The question was at which biaxial strain in the (110) plane the density of GaN (zinc blende) would come to 5.884 g/cm³, with a tolerance of 0.020 g/cm³. Calculations with PET-OMAD-S in UPET 0.3.1 were used to answer it. Calculations were possible only at -1.2, 0, +1.2 and +2.4 %, so the search was restricted to these settings.

Starting at 0 %, the calculation returned 6.107 g/cm³. Because stretching a crystal usually lowers its density, a value that was too high pointed towards +1.2 %. The run at +1.2 % gave 6.002 g/cm³.

Drawing a straight line through the last two results gave about +2.5 % for the target. The run at +2.4 %, the nearest possible setting, gave 5.897 g/cm³. This was close enough to the target, and we stopped the search at that point.